This search looks for the pressure at which LiNbO3 (R3c) has a lattice parameter a of 5.049 Å, within 0.010 Å. Each run uses PBEsol in Quantum ESPRESSO 7.5. Runs are available only at 0, 4, 8 and 16 GPa.

Starting at 8 GPa, the calculation gives 5.023 Å. So far the result is too low. Because pressure usually shortens the lattice parameters, the search moved to 0 GPa. That run gave 5.134 Å. The runs at 0 GPa and 8 GPa lie on either side of the target. The next setting, 4 GPa, lies between them. The result is 5.074 Å. No available setting reaches 5.049 Å within the tolerance. The bracketing neighbours are 4 GPa and 8 GPa. The closest result is 5.074 Å, from 4 GPa. A straight line through both results crosses the target at roughly 6.0 GPa.